Searching among crystals that contain calcium for a prescribed maximum zone-centre phonon frequency without LO shift

Which of 11 crystals that contain calcium has a maximum zone-centre phonon frequency without LO shift of 562.41 cm⁻¹, within 10.00 cm⁻¹, is examined here with PBE in GPAW 26.7.0, the maximum zone-centre phonon frequency without LO shift being calculated for one candidate at a time.

The following table lists the candidates together with their mean nearest-neighbour distance, taken from earlier calculations.

| candidate | mean nearest-neighbour distance (Å) |
|---|---|
| SrCaO2 (P-6m2) | 2.49 |
| CaTiO3 (cubic perovskite) | 2.11 |
| BaCaO2 (P-6m2) | 2.56 |
| K2Ca2BiAs (P4mm) | 3.20 |
| CaF2 (fluorite) | 2.39 |
| CaCd (CsCl type) | 3.33 |
| CaMgAsI (Pmm2) | 2.76 |
| CaCdSeS (Pmm2) | 2.65 |
| CaGa2GeTe (P6_3mc) | 2.71 |
| Ca2FeH6 (Fm-3m) | 1.80 |
| Ca2NF (P-3m1) | 2.46 |

In earlier results for crystals that contain calcium, crystals with a larger mean nearest-neighbour distance were mostly found to have a lower maximum zone-centre phonon frequency without LO shift, and this was taken into account in choosing the next candidate.

Calculation of CaCdSeS as the first candidate yields 273.47 cm⁻¹. The value is too low, and CaF2, having a smaller mean nearest-neighbour distance of 2.39 Å, is therefore examined. It gives 304.09 cm⁻¹. This result is too low, so a crystal with a smaller mean nearest-neighbour distance is taken next: CaTiO3, with a mean nearest-neighbour distance of 2.11 Å. It gives 560.34 cm⁻¹. This crystal is therefore the one that was sought, and the search was concluded after three runs.